### Searching among crystals of space group I-4m2 for a chosen Young's modulus

Here, 13 crystals of space group I-4m2 are candidates for a Young's modulus of 108 GPa, with a tolerance of 10 GPa. Their Young's moduli are calculated singly with MACE-MPA-0, run in MACE 0.3.16, until one fits.

Previous calculations have established the volume per atom of all the candidates, which are summarised in the table below.

```
candidate     volume per atom (Å³)
AlB2N3                         7.4
AlGa2AsP2                     21.7
TaAl2Cu                       15.3
Si8Ge3C5                      13.9
ZrHfSiGeO8                    11.6
Hf2Ti2CN                      14.4
Ge5Sn2Pb3                     30.7
AlIn2SbAs2                    29.3
BaNiCuP2                      19.3
Zn2CuO3                       12.3
ScAl2Ga4InN8                  12.2
YSc2InN4                      12.7
AlGa4As4P                     23.0
```

Among crystals of space group I-4m2, previous calculations indicate that a larger volume per atom usually goes with a lower Young's modulus. This trend informs which candidate to examine next.

The search starts with YSc2InN4, which gives 303 GPa. The result exceeds the target, and the search turns to a larger volume per atom. The choice is AlGa4As4P, at 23.0 Å³, which yields 95 GPa. Linear estimation gives a volume per atom of about 22.4 Å³ for the target. Among the candidates left, AlGa2AsP2 lies nearest at 21.7 Å³, and its result is 107 GPa. This crystal fulfils the requirement, and no further candidates need to be examined.